Setting the volume per atom of Zn4TeSe3 (P-43m) with the pressure: a worked example

Which pressure gives Zn4TeSe3 (P-43m) a volume per atom of 25.04 Å³? We accept any result within 0.10 Å³. To find out, we run PBE calculations in Quantum ESPRESSO. Only the following settings can be chosen for a run: 0, 2, 4 and 8 GPa.

Let us start with 8 GPa. The result is 22.29 Å³.

The current value is too low. Here the physics helps, since pressure lowers the volume per atom. The next setting is therefore 2 GPa. It gives 24.16 Å³.

Draw a straight line through the last two runs. It reaches the target at about −0.8 GPa. The nearest available setting is 0 GPa, which gives 25.02 Å³.

This is within the tolerance. So the search stops here.